Searching films with (100) faces for a wanted band gap

Among 8 films with (100) faces, I searched for one with a band gap of 1.48 eV, to within 0.06 eV, calculating candidates one by one with PBE in Quantum ESPRESSO 7.5.

The mean nearest-neighbour distance of each candidate is known from earlier calculations:

| candidate | crystal structure | film | mean nearest-neighbour distance (Å) |
|---|---|---|---|
| W3Mo2(100) | C2/m | 19.5 Å | 2.68 |
| TiPtSiGe(100) | Pmn2_1 | 7.2 Å | 2.51 |
| PtIrO4(100) | Cmmm | 12.9 Å | 1.99 |
| AlGa2As2P(100) | Imm2 | 6.0 Å | 2.41 |
| GeO2(100) | Pbcn | 6.6 Å | 1.84 |
| ZrTe(100) | Pnma | 11.1 Å | 2.92 |
| Al2GaInN4(100) | I-4 | 9.2 Å | 1.89 |
| Hf4N3(100) | I4/mmm | 9.1 Å | 2.21 |

In earlier results for films with (100) faces, the mean nearest-neighbour distance and the band gap mostly move in opposite directions, with a larger mean nearest-neighbour distance usually meaning a smaller band gap. This guides my choice.

My first calculation is for TiPtSiGe(100). The result is 0.00 eV.

The result is too low. Next is GeO2(100), whose mean nearest-neighbour distance is smaller at 1.84 Å, and it gives 1.93 eV.

The last two results define a straight line that reaches the target at a mean nearest-neighbour distance of about 2.00 Å. Of the candidates not yet calculated, PtIrO4(100) (1.99 Å) is closest, and its result is 0.00 eV.

Going by a straight line through the last two results, the target lies near a mean nearest-neighbour distance of 1.87 Å. The closest remaining candidate is Al2GaInN4(100), at 1.89 Å, which gives 0.48 eV.

After four runs, I have not found a suitable crystal. The results and the search rule place the wanted mean nearest-neighbour distance between 1.84 Å and 1.89 Å, and no remaining candidate lies there. GeO2(100) came closest, with 1.93 eV.